## Selecting one of the crystals that contain lanthanum by its minimum direct gap

To find which of 11 crystals that contain lanthanum has a minimum direct gap of 4.392 eV within 0.100 eV, candidates are calculated one at a time with HSE06@PBE in GPAW 26.7.0. Before these calculations, the structures were relaxed with a different method, PBEsol.

The mean atomic mass of each candidate is already known and is listed below:

```
candidate    structure  mean atomic mass (u)
Ba2LaAg5S6        C2/m                    82
RbLaTa2O7       P4/mmm                    63
La2Sn2O7         Fd-3m                    57
La5AlO9           P3m1                    58
LaYTa2O8            C2                    60
LaMg2TaO6         C2/m                    46
Sr3LaTa3O12        R3m                    60
LaAlO3            Imma                    43
NaLaMoO5        P4/nmm                    42
La3GeI5            P-1                   125
La2Zr2O7         Fd-3m                    52
```

In earlier results for crystals that contain lanthanum, mean atomic mass and minimum direct gap have mostly moved in opposite directions, a higher mean atomic mass going with a smaller minimum direct gap. This helps decide which candidate to try.

The calculation for La2Zr2O7, the first candidate, gives 5.710 eV.

The result is above the target. The next candidate, Ba2LaAg5S6, has a higher mean atomic mass of 82 u and gives 2.607 eV.

A linear estimate places the target at a mean atomic mass of about 65 u. The nearest candidate still available is RbLaTa2O7, with 63 u, and its result is 4.310 eV.

This is the crystal the search was looking for, found after three runs.